The band gap of crystals that contain calcium and the search for a set value

Goal: a band gap of 1.33 eV, within 0.20 eV. Candidates: 12 crystals that contain calcium. Method: PBE in VASP 6.6.1, one candidate per run. Each candidate's mean nearest-neighbour distance has been calculated before. The values are listed below.

| candidate | structure | mean nearest-neighbour distance (Å) |
|---|---|---|
| CaMg2As2 | P-3m1 | 2.75 |
| SrCa2F6 | I4/mmm | 2.42 |
| CaIn2Si2O8 | P-3c1 | 1.75 |
| Ca2TiSnO6 | I4/m | 2.07 |
| CaSnS3 | R3m | 2.68 |
| Ca2VInO6 | P2_1/c | 2.02 |
| Ca3SnO | Pm-3m | 2.63 |
| SrCaMn2Bi4 | P4mm | 3.09 |
| CaMgHN | I-4m2 | 2.26 |
| Ca2AgAuP2 | P-6m2 | 2.72 |
| CaBiI | Fmmm | 3.15 |
| Ca2WSeO8 | I-4 | 1.86 |

Earlier results for crystals that contain calcium show that a larger mean nearest-neighbour distance mostly goes with a smaller band gap. This guides the choice.

1. The search begins with Ca2TiSnO6, which gives 2.92 eV.
2. The result is above the target. Next: a crystal with a larger mean nearest-neighbour distance, namely SrCa2F6 (2.42 Å). Result: 6.86 eV.
3. SrCa2F6 breaks the rule of thumb. Its result moved away from the target. Clearly mean nearest-neighbour distance is not the only factor. We go on. Since the result is too high, we choose a crystal with a larger mean nearest-neighbour distance. This is SrCaMn2Bi4, at 3.09 Å. Its result is 0.00 eV.
4. The result is below the target. Next: a crystal with a smaller mean nearest-neighbour distance, namely CaMg2As2 (2.75 Å). Result: 1.26 eV.

The result is within the tolerance of the target. We have found the crystal.